For RbYTeO (Pmm2), we look for the biaxial strain in the (001) plane at which the maximum zone-centre phonon frequency without LO shift equals 408 cm⁻¹ within a tolerance of 1 cm⁻¹. The answer is found by running PBEsol calculations in VASP at several settings. Because runs are possible only at -2.25, -1.5, -0.75 and 0 %, any setting outside this list lies beyond what the data set can address.

Starting at 0 %, the value obtained is 393 cm⁻¹. The search began at one end of the settings, where the result turned out too low. Only one direction was left open after that, and the following run, at −0.75 %, gave 401 cm⁻¹.

From a straight line through the previous two points, the target should lie at about −1.41 %. The run at −1.5 %, the closest setting available, returns 408 cm⁻¹. With 408 cm⁻¹ at −1.5 %, the target is met, after three runs in total.